Crystals that contain bromine: screening for a given volume per atom

This page records a search among 13 crystals that contain bromine for a volume per atom of 34.13 Å³ (tolerance 0.40 Å³). Calculations were done one by one with PBEsol in the unnamed plane-wave code. The candidates, with their known mean atomic mass:

```
candidate	structure	mean atomic mass (u)
NaFeBr4	P4/mmm	66.4
LaSc2S4Br	P4/mmm	54.6
RbCuAgBr4	P4_2/mmc	82.4
K4IBr2Cl	I4/mmm	59.8
Cd3Br2Cl2F2	Fmmm	67.3
CaVAsBr	Pmm2	61.5
RbFeBr4	P4/mmm	76.8
BaBr2	Pnma	99.0
Cd3BrCl3F2	Fmm2	62.4
Cs2Sn2Br3Cl3	Pmm2	84.9
Cs6RbKI4Br4	C2/m	109.3
Cs2CuPBr6	P4/mmm	84.0
Cs2GePbIBr5	I4mm	107.2
```

Earlier results for crystals that contain bromine show that those with a higher mean atomic mass mostly have a larger volume per atom. I used this to guide the choice. For LaSc2S4Br, the first one I calculated, the volume per atom is 28.56 Å³. Below the target, so I went to a higher mean atomic mass. Cd3Br2Cl2F2 (67.3 u) gives 28.06 Å³. For Cd3Br2Cl2F2 the value went the wrong way despite its mean atomic mass. The rule of thumb does not hold every time, and I carried on. To bring the value up I chose Cs2Sn2Br3Cl3, with a higher mean atomic mass (84.9 u). It gives 35.95 Å³. By a straight line through the two latest results, the target lies near a mean atomic mass of 80.8 u. So next is RbCuAgBr4, at 82.4 u: 34.28 Å³. This crystal fits the target within the tolerance, and I stopped the search after four runs.